## NiSi2 (fluorite) and share of Ni replaced by Ir: a step-by-step search for a wanted linear thermal expansion coefficient at 300 K

Our question is at what share of Ni replaced by Ir the linear thermal expansion coefficient at 300 K of NiSi2 (fluorite) reaches 9.9 ×10⁻⁶/K, allowing a tolerance of 0.2 ×10⁻⁶/K. To answer it, we run calculations with PET-OMAD-S in UPET. Only 0, 25, 50 and 75 % are available as settings for the runs, and any answer must be chosen from among them.

At 50 %, the starting point of the search, the result is 9.1 ×10⁻⁶/K.

This is too low, but from a single run we cannot yet tell which way to go, so we make a second run at 0 %. It gives 11.5 ×10⁻⁶/K.

Using a straight line through the last two points, we estimate that the target lies at about 33 %. The run at 25 %, the nearest available setting, yields 9.8 ×10⁻⁶/K.

That result is close enough to the target, 9.9 ×10⁻⁶/K, and the search ends after three runs.